Among 9 crystals of four elements, which one reaches a maximum zone-centre phonon frequency without LO shift of 707 cm⁻¹, within 20 cm⁻¹? Calculations with PBEsol in VASP go through them one at a time.

The table below shows each candidate's bulk modulus, as found in earlier calculations.

| candidate | bulk modulus (GPa) |
|---|---|
| ZnCd2Te2Se (I-4m2) | 48 |
| YNi2B2C (I4/mmm) | 199 |
| BaSr2Ti3O9 (P-3m1) | 183 |
| Li5GaTeN2 (P4/mmm) | 40 |
| In4SbP2N (Pmm2) | 66 |
| LaMg2TaO6 (R-3) | 157 |
| TaAlPb2O6 (P4/mmm) | 191 |
| AlGa2In2Sb5 (R3m) | 48 |
| Al3InSb2As2 (P-4m2) | 58 |

Previous results for crystals of four elements point to a simple pattern. Where the bulk modulus is higher, the maximum zone-centre phonon frequency without LO shift is mostly higher as well, and the search follows that.

For the first candidate, Al3InSb2As2, the calculated maximum zone-centre phonon frequency without LO shift is 347 cm⁻¹. Too low, so the next pick has a higher bulk modulus. That is LaMg2TaO6, at 157 GPa, and it comes out at 763 cm⁻¹. Too high, so the next pick has a lower bulk modulus. That is In4SbP2N, at 66 GPa, and it comes out at 479 cm⁻¹. Result: no crystal found. The expected bulk modulus is somewhere between 66 GPa and 157 GPa, going by the data so far and the rule used to pick candidates. No untried candidate lies in that interval. For reference, the closest value came from LaMg2TaO6: 763 cm⁻¹.